Among 8 crystals of four elements, we searched for one with a mean nearest-neighbour distance of 2.39 Å, within 0.02 Å, calculating the mean nearest-neighbour distance with LDA in the unnamed code for one candidate at a time. The table below gives the known mean atomic mass of each candidate.

| candidate | mean atomic mass (u) |
|---|---|
| Fe3NiPdPt (P3m1) | 87.95 |
| Hf2Si3Sn2C3 (R3m) | 71.47 |
| Pd2Pt2SiGe (P-6m2) | 117.29 |
| Ag2GePbO4 (P-3m1) | 69.95 |
| ZnCd3Te3Se (R3m) | 108.05 |
| FeNiPt2Si2 (R-3m) | 93.48 |
| BaTaNb2O6 (Amm2) | 60.01 |
| TiNb2VO8 (Cm) | 34.38 |

Among crystals of four elements, a higher mean atomic mass had mostly gone with a larger mean nearest-neighbour distance in earlier results, and this was used to select the next candidate.

For TiNb2VO8, calculated first, the mean nearest-neighbour distance came out as 1.88 Å.

To raise the result, we selected Fe3NiPdPt, whose mean atomic mass of 87.95 u was higher, and obtained 2.40 Å.

The search among crystals ended here, as this candidate matched the target within the tolerance.